ZrTiS4 (P-3m1): the pressure is sought at which the volume per atom equals 20.60 Å³ within 0.05 Å³. Runs use rVV10 in VASP 6.6.1. The available settings are limited to 0, 0.5, 1, 1.5 and 2 GPa.

At 1 GPa the result is 20.79 Å³.

Current result: too high. Because pressure lowers the volume per atom, the search moves to 2 GPa. Result: 20.36 Å³.

From a straight line through the two latest results, the target is expected near 1.44 GPa. At 1.5 GPa, the nearest setting available, the result is 20.57 Å³.

The target was 20.60 Å³. This result is within tolerance, and the search stops here.